Which share of In replaced by Al gives Mg5In2 (C2/m) a formation energy of -0.03 eV/atom, within 0.01 eV/atom? We answer this with PET-MAD-S 1.6 calculations in UPET 0.3.1. Runs are available at 25, 50, 75 and 100 % and at no other setting, so the answer must be one of these.

We start with 50 % and obtain -0.06 eV/atom.
We fall short of the target, but one point does not tell us which way to move. A second run at 75 % gives -0.03 eV/atom.
We are now within the tolerance, so no further run is needed. The search takes two runs in total.